I am looking for the biaxial strain in the (0001) plane at which the mean nearest-neighbour distance of MoN (P6_3/mmc) comes to 2.1514 Å (within 0.0010 Å), using PBE in Quantum ESPRESSO 7.5. I have set up calculations at -1.6, -0.8, 0, +0.8 and +1.6 % only. Settings between these values are not possible.

I started at 0 %, which gives 2.1641 Å. The value so far was too high. Since stretching a crystal usually moves its atoms apart, I moved to −1.6 %, on the side this points to, and obtained 2.1519 Å. This result lies within the tolerance, and I ended the search at this point.